Pressure needed for a given density in NbMoN2 (P-6m2)

At what pressure does the density of NbMoN2 (P-6m2) come to 9.00 g/cm³, within a tolerance of 0.01 g/cm³? Calculations with PBEsol in the unnamed code are used to find out. Calculations for this entry are available only at 0, 2.5, 5, 7.5 and 10 GPa.

Starting at 0 GPa, the calculation gives 8.77 g/cm³. The value so far is too low, and since pressure raises the density, the next setting to try is 5 GPa, which gives 8.89 g/cm³. By a linear estimate from the last two runs, the target should lie near 9.6 GPa. Using the closest available setting, 10 GPa, gives 9.00 g/cm³. With this the result falls inside the tolerance, so no further runs are needed.